Target: lattice parameter b of 3.296 Å for Co2NiPtSi4 (Pm), within 0.002 Å. Setting to vary: pressure. Calculations with PBEsol in GPAW 26.7.0. We can compute at 0, 1.5, 3, 4.5 and 6 GPa and at no other settings.

Initial setting 0 GPa. Got 3.318 Å. The result is too high. From physics, pressure usually shortens the lattice parameters. So the search goes to 3 GPa. It gives 3.297 Å. That is within the tolerance. We stop here.